The question addressed here is at which pressure the lattice parameter a of NaLaSn2O6 (Fm-3m) reaches 7.9210 Å, within 0.0070 Å, and it is answered by r2SCAN calculations in the unnamed code. Calculations are available only at 0, 2.5, 5, 7.5 and 10 GPa, so the answer can be given only in terms of these settings.

Starting at 0 GPa, the first run returns 8.0544 Å. The present value is too high. Given that pressure usually shortens the lattice parameters, the appropriate step is towards 2.5 GPa, and the run at that setting returned 8.0174 Å. A linear estimate from the two latest runs gives about 9.0 GPa for the target, and the nearest available setting, 10 GPa, produces 7.9198 Å. Since this agrees with the target of 7.9210 Å within the tolerance, no further runs are needed.